For Y10Si3Ge3 (P-62m), the strain along [0001] under uniaxial stress is sought at which the volume per atom equals 23.949 Å³ within a tolerance of 0.020 Å³. The calculations are done with PET-OMAD-S in UPET. Only the settings -2.25, -1.5, -0.75 and 0 % are available for the runs.

The search begins at 0 %, where the result is 24.084 Å³. The current value is too high. It is known that stretching a crystal usually gives it more volume, so the search continues with -0.75 %, which yields 23.963 Å³. This is within the tolerance, and the search ends here.